Calculations with PBEsol in VASP are used to find the strain along [0001] under uniaxial stress at which the density of CdHgS2 (P3m1) comes to 6.175 g/cm³, within 0.004 g/cm³. The available runs cover -2, -1, 0, +1 and +2 % and nothing in between.

At 0 %, the first calculation yields 6.220 g/cm³.

So far the result is too high, and stretching a crystal usually lowers its density. That points the search toward +2 %, where the value becomes 6.176 g/cm³.

This result falls inside the tolerance, and the search stops here.